## Finding a target minimum direct gap among crystals that contain germanium

This search goes through 10 crystals that contain germanium to find a minimum direct gap of 3.386 eV, within 0.200 eV. We calculate the minimum direct gap with r2SCAN in GPAW 26.7.0 for one crystal at a time.

We know the mean nearest-neighbour distance of each candidate from earlier calculations, and the table shows these values.

```
candidate  structure  mean nearest-neighbour distance (Å)
GeClF         P4/nmm                               2.4899
SiGe2           Imm2                               2.4124
Si2GeN4       P2_1/m                               1.7476
K2GeF6         Fm-3m                               2.0475
ZrSi2GeO8       C2/m                               1.8277
GeSn3O8         Pmmm                               1.9868
ZrTiGe2O6       P4mm                               1.9675
TiGeO4          Cmmm                               1.9089
Si3Ge5            Pm                               2.4044
Si2GeSn        P-4m2                               2.4769
```

To choose among the candidates, the search uses what earlier results show for crystals that contain germanium, namely that a larger mean nearest-neighbour distance mostly comes with a smaller minimum direct gap.

1. We begin with K2GeF6 and obtain 7.260 eV.
2. A larger mean nearest-neighbour distance should bring the value down, so we try GeClF (2.4899 Å) and find 3.250 eV.

With this result, the search has found the crystal it needs.